This page tracks a search: what share of Se replaced by S brings the formation energy of PdSe2 (Pa-3) to -0.205 eV/atom, to within 0.002 eV/atom? The calculations use SevenNet-0 in SevenNet. We pick the answer from 0, 37.5, 50, 87.5 and 100 %, because those are the only settings we can run.

Starting at 37.5 %, we obtain -0.246 eV/atom. The value is too low. With only one run we cannot tell the direction, so a second run at 0 % follows and gives -0.281 eV/atom. The linear estimate from the last two runs points to about 81 %, so we run the nearest setting, 87.5 %, and get -0.209 eV/atom.

The direction is right but the step falls short. A run at 100 % gives -0.204 eV/atom. The result falls within the tolerance, and we stop after four runs. An interpolation between the runs gives about 97.5 % for exactly -0.205 eV/atom.